### Tuning the maximum atomic spin moment of VSeS (single layer) by share of V replaced by Nb

We searched for the share of V replaced by Nb that brings the maximum atomic spin moment of VSeS (single layer) to 0.7 μB within 0.1 μB, calculating each setting with PBE in VASP. Calculations are available only at 0, 25, 50 and 75 %, so the answer is limited to these settings.

At 50 %, the starting point, the result is 1.1 μB.
The value is above the target, but a single run gives no direction, so we tried 25 % next and obtained 0.9 μB.
The change was in the right direction but too small, and the next run, at 0 %, goes further. It gives 0.7 μB.
This lies within the tolerance around the target of 0.7 μB, so the search ends after three runs.

The table below lists all runs described above, in the order in which they were made.

| share replaced (%) | max. spin moment of an atom (μB) |
|---|---|
| 50 | 1.1 |
| 25 | 0.9 |
| 0 | 0.7 |